The task is to find the shear strain between [0001] and [1-100] at which LiMgGa2Ge2 (P3m1) has a mean nearest-neighbour distance of 2.6827 Å, to within 0.0020 Å. The calculations use AM05 in SIESTA 5.4.2. The choice of settings is limited to 0, +2.25, +4.5 and +6.75 %.

At 0 %, the first calculation yields 2.6946 Å. The first result, taken at an end of the range, was too high. This leaves only one direction open. Running with +2.25 % gives 2.6832 Å. This falls within the tolerance. The search is complete after two runs.